The search covers 12 films that contain sulfur. Goal: an ionisation energy of 5.4 eV, within 0.1 eV. Each candidate is run separately with HSE06@PBE in GPAW. Structures come from an earlier relaxation with PBE. The band gap of every candidate is known from earlier calculations and listed below.

| candidate | crystal structure | film | band gap (eV) |
|---|---|---|---|
| Cs2C2SN2O(100) | – | 8 Å, O at the surface | 5.2 |
| MgCdSeS(11-20) | R3m | 8.4 Å | 3.0 |
| Ga2CS(11-20) | R3m | 8.8 Å | 1.5 |
| NaS(11-20) | P6_3/mmc | 6.8 Å | 2.3 |
| Cd2SeS(11-20) | P3m1 | 8.6 Å | 2.5 |
| PdPtS2(100) | – | 9 Å, S at the surface | 1.0 |
| CaSO4(110) | F-43m | 6.0 Å | 6.8 |
| AgGaS2(110) | I-42d | 8.2 Å | 2.7 |
| Pb4TeS3(100) | C2/m | 21.3 Å | 1.1 |
| Ge3TeSeS(010) | Cm | 8.0 Å | 1.1 |
| Ge5Te4S(010) | Cm | 8.3 Å | 1.2 |
| Zn3TeSeS(010) | Cm | 8.2 Å | 2.9 |

The choice rests on earlier results for films that contain sulfur. There, the ionisation energy is mostly higher where the band gap is larger.

A first run on Zn3TeSeS(010) returns an ionisation energy of 6.3 eV. Too high. A crystal with a smaller band gap comes next: Ga2CS(11-20), at 1.5 eV. It gives 5.5 eV. That matches 5.4 eV within the tolerance, so this is the crystal.